For SnS (Cmcm) I look for the strain along [010] under uniaxial stress that brings the band gap to 0.224 eV within 0.007 eV. The runs are vdW-DF-cx calculations done in Quantum ESPRESSO. The structures used here had been relaxed beforehand with r2SCAN+rVV10, not with the method of the calculations themselves. For this question I am restricted to runs at -1.6, -0.8, 0 and +0.8 %.

The run at 0 % comes first and gives 0.171 eV. Too low. To find the direction I need a second point, and at -1.6 % I obtain 0.238 eV. I choose -0.8 % next, a setting between -1.6 % and 0 %, whose results enclose the target. It yields 0.201 eV. I end the search without a match. Between -1.6 % and -0.8 %, two neighbouring settings, the result passes 0.224 eV, yet both fall outside the tolerance. Of the two, -1.6 % comes closest with 0.238 eV. Interpolating linearly, I place the target at about -1.30 %.